**Finding the biaxial strain in the (0001) plane that sets the volume per atom of InHg (R-3m)**

Target: a volume per atom of 27.37 Å³ for InHg (R-3m), within 0.03 Å³. Setting: biaxial strain in the (0001) plane. Method: PBE in Quantum ESPRESSO. Calculations are available only at 0, +1, +2 and +3 %.

The first run, at +1 %, gives 27.12 Å³.

The current result is too low. It is known that stretching a crystal usually gives it more volume. The search therefore moves to +2 %, which gives 27.36 Å³.

The target is reached within the tolerance. In total, two runs were made.